### Search among films with (001) faces that contain tantalum for a wanted density of states near the Fermi level

We searched 11 films with (001) faces that contain tantalum for one with a density of states near the Fermi level of 0.955 states/eV per atom, within 0.030 states/eV per atom, calculating the density of states near the Fermi level of each candidate in turn with PBEsol in GPAW. We started from the mean nearest-neighbour distance of the candidates, which earlier calculations had already provided, as given below.

| candidate | crystal structure | film | mean nearest-neighbour distance (Å) |
|---|---|---|---|
| Ta(001) | bcc | 14.8 Å | 2.792 |
| ZrTa2C3(001) | I4/mmm | 6.8 Å | 2.187 |
| TaAlSi(001) | – | 8 Å, Al at the surface | 2.670 |
| Ta3Pt2Si2Ge2(001) | – | 13 Å, Pt at the surface | 2.614 |
| TiTa2C3(001) | I4/mmm | 13.2 Å | 2.130 |
| TaC(001) | rock salt | 6.7 Å | 2.152 |
| TaW3Si8(001) | C2/m | 11.9 Å | 2.555 |
| Ta2NbSi6(001) | C222 | 19.7 Å | 2.574 |
| TaReW(001) | – | 14 Å, Re at the surface | 2.661 |
| Ta3Si2Ge2Sn2(001) | – | 13 Å, Sn at the surface | 2.610 |
| Ta2NbSi2Ge4(001) | C222 | 6.7 Å | 2.633 |

We used a trend seen in earlier results for films with (001) faces that contain tantalum: a larger mean nearest-neighbour distance mostly went with a higher density of states near the Fermi level.

The search began with Ta2NbSi6(001). Its density of states near the Fermi level was calculated as 0.558 states/eV per atom. Because the last result was too low, TaAlSi(001), with a larger mean nearest-neighbour distance of 2.670 Å, was calculated next and gave 0.274 states/eV per atom. TaAlSi(001) did not follow the rule of thumb, and its result ended further from the target. The mean nearest-neighbour distance therefore did not fully decide the outcome, and we carried on. With the result too low, we chose Ta(001), whose mean nearest-neighbour distance of 2.792 Å was larger. Its calculation gave 0.973 states/eV per atom. With this result close enough to 0.955 states/eV per atom, the search among the crystals was complete.